Which of the films that contain zinc has the wanted surface energy

This search looks among 10 films that contain zinc for a surface energy of 1.55 J/m², within 0.04 J/m², calculating one candidate at a time with PBEsol+D3(BJ) in SIESTA. Values of the mean nearest-neighbour distance from earlier calculations are collected below for all candidates.

| candidate | crystal structure | film | mean nearest-neighbour distance (Å) |
|---|---|---|---|
| ZnCdO2(100) | Pmn2_1 | 8.5 Å | 1.994 |
| ZnHgF4(100) | Cmmm | 10.5 Å | 2.076 |
| MgZnO2(110) | P4/mmm | 8.5 Å | 2.102 |
| Zn2AsBr(11-20) | R3m | 6.1 Å | 2.403 |
| Zn3Cd2S5(11-20) | R3m | 3.9 Å | 2.309 |
| ZnO(10-10) | wurtzite | 11.2 Å | 1.916 |
| CdZnS2(11-20) | P3m1 | 7.9 Å | 2.344 |
| Mg4ZnO5(001) | Immm | 14.8 Å | 2.065 |
| ZnSe(110) | zinc blende | 6.0 Å | 2.424 |
| ZnCdSe2(11-20) | R3m | 8.3 Å | 2.468 |

In earlier results for films that contain zinc, crystals with a larger mean nearest-neighbour distance mostly show a lower surface energy, and the candidates are chosen accordingly.

Starting with Zn2AsBr(11-20), the surface energy comes out as 0.55 J/m². ZnHgF4(100) follows, as its mean nearest-neighbour distance of 2.076 Å is smaller and the last result was too low. The result is 0.69 J/m². Too low. Next comes ZnO(10-10), whose mean nearest-neighbour distance is smaller at 1.916 Å, and it gives 1.58 J/m². This is within the tolerance of the target, so this crystal is the one sought.